Problem: which of 11 crystals of two elements has a minimum direct gap of 2.95 eV, within 0.20 eV? We calculate the minimum direct gap one candidate at a time, with r2SCANh in VASP 6.6.1. All crystal structures had been optimized with HSE06 before the calculations. The mean atomic mass of each candidate is already known. It is listed below.

| candidate | structure | mean atomic mass (u) |
|---|---|---|
| ZrO2 | Pca2_1 | 41.1 |
| SiGe | P6_3mc | 50.4 |
| BeO | P4_2/mnm | 12.5 |
| Mg2C3 | Pnnm | 16.9 |
| In3Os | P4_2/mnm | 133.7 |
| SiSn | P6_3mc | 73.4 |
| AlN | rock salt | 20.5 |
| SiC | P6_3mc | 20.0 |
| In2S3 | R-3c | 65.2 |
| CdTe | wurtzite | 120.0 |
| GeSe2 | I-42d | 76.9 |

Earlier results give us a guide for crystals of two elements. In them, the mean atomic mass and the minimum direct gap mostly move in opposite directions. So a higher mean atomic mass points to a smaller minimum direct gap.

We start with CdTe. The calculation gives 1.69 eV. This is too low. So we choose a crystal with a lower mean atomic mass: GeSe2, with 76.9 u. It gives 2.82 eV. The value matches the target within the tolerance. This crystal is the one sought, found after two runs.